**Tuning the uniaxial stress of SnC (P6_3mc) by strain along [0001] under uniaxial stress**

Runs with PET-OMat-S in UPET 0.3.1 search for the strain along [0001] under uniaxial stress that brings the uniaxial stress of SnC (P6_3mc) to −4.311 GPa, within 0.400 GPa. Runs are possible only at -1.6, -0.8, +0.8 and +1.6 %.

At +0.8 %, the first result is 2.046 GPa. Current value: too high. It is known that more stretching needs more tensile stress. Accordingly, −0.8 % comes next and gives −2.166 GPa. The last two results, joined by a straight line, point to about −1.61 %. At −1.6 %, the closest setting, the value is −4.328 GPa. This lies within the tolerance. Done in three runs.